The aim of this part of the work was to locate the biaxial strain in the (001) plane for which the mean nearest-neighbour distance of CoGe2 (rutile) equals 2.3052 Å within a tolerance of 0.0030 Å. The calculations were carried out with r2SCAN in the unnamed plane-wave code. Since runs are possible only at 0, +1, +2 and +3 %, the answer is restricted to these values.

We began at +2 %, where the calculation yields 2.3124 Å.

It is known that stretching a crystal usually moves its atoms apart. As the current result was too high, this pointed to 0 % as the next setting, and the run there gave 2.2811 Å.

As the target is bracketed by 0 % and +2 %, we next calculated at +1 %, which lies between them, and found 2.2962 Å.

The target of 2.3052 Å falls between the results obtained at +1 % and +2 %, which are neighbours among the available settings. Neither result is within the tolerance, however, and the search therefore found no setting. The closest is +2 %, which gave 2.3124 Å, while linear interpolation puts the crossing at about +1.6 %.